The task is to identify, among 10 crystals that contain iron, one with a net spin moment per atom of 0.52 μB within 0.04 μB. Calculations with PBEsol in SIESTA 5.4.2 are carried out for one candidate at a time. The geometries were not relaxed in the present calculations. They had been relaxed earlier with LDA.

The table below records the density of states near the Fermi level of the candidates, taken from earlier calculations.

```
candidate	DOS within 0.2 eV of the Fermi level (states/eV per atom)
FeCoPb2O6 (Fm-3m)	0.6
Fe3CoNiPd (Amm2)	0.9
MnFe2Si (Heusler)	1.0
TiIn2FeO6 (P-6m2)	0.3
YFe2CoH6 (Amm2)	0.6
FeCo5Pd2 (P3m1)	0.9
Ca2FeCoO6 (Fm-3m)	0.4
TiFeNi4Pt2 (Pmmm)	0.6
Ba2FeCoO6 (Fm-3m)	0.5
MnFeNi6 (P4/mmm)	0.7
```

Among crystals that contain iron, earlier results indicate that a higher density of states near the Fermi level mostly goes with a larger net spin moment per atom. The selection of candidates is guided accordingly.

The search started from TiFeNi4Pt2, for which the calculated net spin moment per atom is 0.63 μB.

As the value is too high, the search moved to a lower density of states near the Fermi level, taking Ba2FeCoO6 (0.5 states/eV per atom). The outcome was 0.61 μB.

Since the value exceeds the target, the next candidate was chosen with a lower density of states near the Fermi level. This is Ca2FeCoO6, at 0.4 states/eV per atom, and the result was 0.54 μB.

The result matches the target of 0.52 μB, so this is the crystal that was looked for.